Determination of the strain along [0001] under uniaxial stress at which GaAlN2 (R-3m) attains a specified density

At which strain along [0001] under uniaxial stress does the density of GaAlN2 (R-3m) come to 5.623 g/cm³, to within 0.005 g/cm³? This is answered here by PBE calculations using VASP. Only the settings -0.8, 0, +0.8 and +1.6 % can be used for runs.

A first calculation is made at 0 %, with the result 5.696 g/cm³. A value that is too high has been obtained up to this point. Given that stretching a crystal usually lowers its density, the next run is made at +0.8 %. The result is 5.660 g/cm³. A straight line through the last two runs reaches the target at about +1.62 %. The nearest available setting, +1.6 %, gives 5.623 g/cm³. Agreement with the target within the tolerance is reached, and the search is closed, three runs having been made.